We search 16 crystals of space group Cmmm that contain nickel for a maximum atomic spin moment of 2.420 μB, within 0.090 μB, calculating one candidate after another with PBE in FLEUR MaX-R8.1. Before these calculations, the structures had been relaxed with PBEsol. Earlier calculations provide the density of states near the Fermi level for every candidate, listed in the following table.

| candidate | DOS within 0.2 eV of the Fermi level (states/eV per atom) |
|---|---|
| Co2NiRu3 | 1.224 |
| Fe2Ni5Pt | 0.763 |
| Fe2CoNi | 0.955 |
| Fe7Ni | 1.113 |
| Fe5Ni | 1.026 |
| FeNiF4 | 0.606 |
| Fe3Co2Ni | 0.896 |
| Mn4Zn5Ni | 0.573 |
| Mn3Co2Ni | 0.763 |
| CrNiF4 | 0.578 |
| Ni3Pd | 1.583 |
| Ni5Pd2Pt | 1.537 |
| Fe2NiPt | 0.612 |
| Co2NiPt3 | 1.058 |
| Fe4Co5Ni | 0.928 |
| FeCoNi2 | 0.774 |

Earlier results for crystals of space group Cmmm that contain nickel show that those with a higher density of states near the Fermi level mostly have a smaller maximum atomic spin moment. We use this to choose the next candidate.

1. Starting with CrNiF4, we get 2.999 μB.
2. Since that is too high, we choose FeCoNi2, with a higher density of states near the Fermi level of 0.774 states/eV per atom, and obtain 2.662 μB.
3. From the last two results, a straight line gives a density of states near the Fermi level of about 0.915 states/eV per atom. Closest among the rest is Fe4Co5Ni at 0.928 states/eV per atom, which gives 2.588 μB.
4. Fit a straight line to the last two results and the target falls at a density of states near the Fermi level of roughly 1.278 states/eV per atom. We take Co2NiRu3, with 1.224 states/eV per atom, and get 0.860 μB.
5. A linear estimate through the last two points suggests a density of states near the Fermi level near 0.957 states/eV per atom. Fe2CoNi, with 0.955 states/eV per atom, is the nearest candidate left, and it gives 2.529 μB.
6. Drawing a line through the last two points, the target sits near a density of states near the Fermi level of 0.973 states/eV per atom. Fe5Ni comes closest with 1.026 states/eV per atom and gives 2.370 μB.

So this crystal is the one we were looking for.